## Choosing among indium-doped crystals by change in volume per atom

Exercise: which of 12 indium-doped crystals has a change in volume per atom of 1.0 %, within 0.1 %? The change in volume per atom is calculated with PBEsol in Quantum ESPRESSO, one candidate at a time.

Earlier calculations give the distance to the site's neighbours of each candidate. They are listed below.

```
candidate,crystal structure,defect,mean distance to neighbours (Å)
WMoN2,P3m1,"In-doped, cell of 32 atoms",2.266
WSi2,Immm,"In-doped, −0.5% biaxial strain in the (100) plane, cell of 27 atoms",2.672
Ba2LaTaCu2O8,P4/mmm,"In-doped, cell of 28 atoms",2.077
Ni2SiO4,spinel,"In-doped, cell of 28 atoms",2.033
Ba5Al5Pb,P-6m2,"In-doped, cell of 33 atoms",2.826
BaLaCuBO5,P4bm,"In-doped, cell of 36 atoms",2.069
ZnHgS2,P3m1,"In-doped, cell of 32 atoms",2.477
TiSi2,Cmcm,"In-doped, cell of 30 atoms",2.815
CdS,wurtzite,"In-doped, cell of 36 atoms",2.538
AlGa5P6,P3m1,"In-doped, cell of 36 atoms",2.508
KCdSb,P4/nmm,"In-doped, cell of 24 atoms",2.955
MgZnGe2O6,R3,"In-doped, cell of 40 atoms",2.098
```

Among indium-doped crystals, a larger distance to the site's neighbours mostly goes with a smaller change in volume per atom. This is known from earlier results, and it guides our choice.

The first candidate is In-doped AlGa5P6. Its change in volume per atom comes out as 1.3 %.

Too high. We move to a larger distance to the site's neighbours and choose In-doped CdS (2.538 Å). This gives 1.0 %.

Done. In-doped CdS gives 1.0 %, which meets the target of 1.0 %.